The task: find the pressure at which Li2TaNbO6 (P4/m) has a minimum direct gap of 2.60 eV, to within 0.01 eV. Each run is an MS2 calculation in GPAW 26.7.0. The structures themselves were relaxed with PBE, not with the method used for the values. The choice is limited to 0, 5, 10 and 20 GPa, the only settings at which runs can be made.

The search begins at 0 GPa, which gives 2.64 eV. The first result, taken at an end of the range, was too high. That leaves settings on one side only, so we go on with 10 GPa, which yields 2.56 eV. A straight line through the last two runs reaches the target at about 5.0 GPa. The nearest available setting is 5 GPa, which gives 2.60 eV. The search is done: 5 GPa gives 2.60 eV, close enough to 2.60 eV. It took three runs.